The volume per atom of Si4Ge3Pb2C3 (P3m1) depends on the pressure. We look for the pressure at which it equals 18.681 Å³, within 0.020 Å³. All runs use optB88-vdW in CP2K. The calculations are limited to the settings 0, 0.5, 1 and 1.5 GPa.

Step 1: run at 0 GPa. The value is 18.825 Å³.

Physics helps here: pressure lowers the volume per atom. The current value is too high. So we move to 0.5 GPa. Its result is 18.683 Å³. This lies within the tolerance, so we are done.